From a set of 12 crystals of space group Cmmm, a crystal with a volume per atom of 12.859 Å³, allowing a deviation of 0.300 Å³, is to be found. Each candidate is calculated individually in SevenNet 0.13.0 at the SevenNet-l3i5 level. Known values of the mean atomic mass for the candidates are collected in the table below.

```
candidate,mean atomic mass (u)
SrCaTi2O6,31.9
TaV3O8,38.5
ZrTiN,51.0
MgZnSe2,61.9
CaHgF4,52.8
HfTiGe2O8,41.6
NbV3O8,31.1
LaGdCuO4,60.5
Fe5Co3Ni2,57.3
GaCuF4,34.9
AlCu2Ir,86.6
Ba4SnPbO8,71.7
```

In earlier results for crystals of space group Cmmm, the volume per atom is mostly larger when the mean atomic mass is higher. The selection of candidates is based on this.

A first calculation is made for LaGdCuO4, yielding 13.816 Å³. A lower mean atomic mass is sought in the next candidate because the last result lies above the target. This leads to CaHgF4, with 52.8 u, which gives 17.139 Å³. The calculation of CaHgF4 does not follow the rule of thumb, as the result moved away from the target. Other factors besides the mean atomic mass are thus involved, and the search continues. A lower mean atomic mass is sought in the next candidate because the last result lies above the target. This leads to GaCuF4, with 34.9 u, which gives 12.845 Å³. This is within the tolerance around the target of 12.859 Å³, so this crystal is the one sought. The search is ended after three runs.